We require a crystal, from 10 crystals of space group I4mm, whose formation energy is -1.3466 eV/atom (tolerance 0.0900 eV/atom). Each candidate is calculated in turn with VASP at the PBEsol level.

Each candidate's mean atomic mass is known in advance, as shown here.

```
candidate	mean atomic mass (u)
Ge4PbTe2Se3	99.0
BaRh2AsP	89.8
TiCu2AgW	93.3
ZrWO5	50.7
AlGaInP3	50.7
BaAg2AsP	91.8
HfNb2V2N5	53.6
AlCuSn	69.7
Y2Sc2InN5	45.3
KNaNiF4	28.1
```

Earlier results for crystals of space group I4mm show that those with a higher mean atomic mass mostly have a higher formation energy. This guides the choice of candidates.

First candidate: TiCu2AgW, giving a formation energy of 0.2098 eV/atom.

The value exceeds the target. We therefore moved to ZrWO5, whose mean atomic mass is lower at 50.7 u, and obtained -2.5635 eV/atom.

The straight line through the two latest results meets the target at a mean atomic mass of about 69.4 u. Among the remaining crystals AlCuSn, with 69.7 u, is closest, and its result is 0.0620 eV/atom.

The last two results, joined by a straight line, point to a mean atomic mass of about 59.5 u. HfNb2V2N5, with 53.6 u, is the closest remaining candidate and gives -1.3342 eV/atom.

That identifies the crystal sought. The search is complete after four runs.